**Matching the volume per atom of Si5GeC6 (P3m1) to a goal through the biaxial strain in the (0001) plane**

We want to find the biaxial strain in the (0001) plane at which Si5GeC6 (P3m1) has a volume per atom of 10.4 Å³, give or take 0.1 Å³. To find it, we run PBEsol calculations in GPAW. The available settings are limited to -4.5, -3, -1.5 and 0 %.

The first run, at 0 %, gives 10.7 Å³. Our current value is too high, and stretching a crystal usually gives it more volume. The search therefore moves to −3 %, which gives 10.1 Å³.

From a straight line through the previous two runs, the estimate is about −1.5 %. The next run is at −1.5 %, as near to it as we can get, giving 10.4 Å³. The result is close enough to the target, so we are done after three runs.